Here is a search problem. For AuPd (R-3m), at which biaxial strain in the (0001) plane does the density come to 15.834 g/cm³ within 0.010 g/cm³? The runs use EAM in LAMMPS. Keep in mind that results can be obtained for -0.5, 0, +0.5 and +1 % only, so those are the settings we can check.

Our first try is at 0 %, and it comes out at 15.899 g/cm³. The current value is too high, and stretching a crystal usually lowers its density. Both together point to +0.5 % as the next setting. Running it gives 15.832 g/cm³. We are within the tolerance now, and the search stops. To hit 15.834 g/cm³ exactly, interpolation between the runs suggests a setting of about +0.485 %.